### Searching crystals of two elements for a wanted Fermi velocity

The question was which of 13 crystals of two elements had a Fermi velocity of 4.9 ×10⁵ m/s, within 0.4 ×10⁵ m/s. We calculated the Fermi velocity one candidate at a time, with AM05 in SIESTA.

The table shows the mean nearest-neighbour distance of the candidates, as found in earlier calculations.

```
candidate     structure  mean nearest-neighbour distance (Å)
SbTe3               R3m                               3.1131
RuSi2          fluorite                               2.4386
NbAl2          fluorite                               2.6785
LiGa              Fd-3m                               2.6793
InTe3               R3m                               3.0584
In2Ag      antifluorite                               2.8534
CdAu          CsCl type                               2.8753
Fe2Pd              Fmmm                               2.5704
LiO            P4_2/mmc                               1.9249
AgW                Cmmm                               2.6673
TaMo2              Fmmm                               2.7031
NbMo2              Fmmm                               2.7046
AuPt3        Cu3Au type                               2.7970
```

We relied on a trend seen in crystals of two elements. Where the mean nearest-neighbour distance was larger, the Fermi velocity was mostly higher too. The next candidate was picked on that basis.

1. First came CdAu. Its Fermi velocity was 16.4 ×10⁵ m/s.
2. This was too high. We picked LiO, with a smaller mean nearest-neighbour distance of 1.9249 Å. The result was 4.3 ×10⁵ m/s.
3. Too low. The next candidate needed a larger mean nearest-neighbour distance. RuSi2 had 2.4386 Å and gave 5.8 ×10⁵ m/s.

The search ended without a match. The results so far and the search rule put the wanted mean nearest-neighbour distance between 1.9249 Å and 2.4386 Å. No untried candidate lay in that range. The closest result was that of LiO, at 4.3 ×10⁵ m/s.